This search looks for the strain along [001] under uniaxial stress at which the volume per atom of HfO2 (P4_2/nmc) equals 11.296 Å³ within 0.020 Å³. Each run is a PBEsol calculation in Quantum ESPRESSO. The workflow only runs at a fixed set of settings, so I can choose among 0, +1.5, +3 and +4.5 % and no other values.

At 0 %, the first calculation yields 10.895 Å³. At this point the result was too low. It is known that stretching a crystal usually gives it more volume, so the next run used +3 % and gave 11.154 Å³. A linear estimate from the last two runs puts the target near +4.6 %, so I run at +4.5 %, the closest setting available. It gives 11.286 Å³. The search is complete after three runs, as the result falls within the tolerance.

For reference, here are all the runs from this workflow in the order in which they were carried out.

```
strain (%)  volume per atom (Å³)
0                         10.895
3                         11.154
4.5                       11.286
```